For InP (zinc blende), we search for the share of In replaced by Al that gives a transverse speed of sound of 3.68 km/s within 0.09 km/s. The runs use PBEsol in Quantum ESPRESSO. Calculations are available only at 0, 25, 50, 75 and 100 %.

We start at 25 %. This gives 2.86 km/s.

The result is too low. To find the direction, we run at 0 % and obtain 2.60 km/s.

This step went in the wrong direction. At 75 %, on the other side, the result is 3.68 km/s.

It matches the target of 3.68 km/s within the tolerance. No further runs are needed.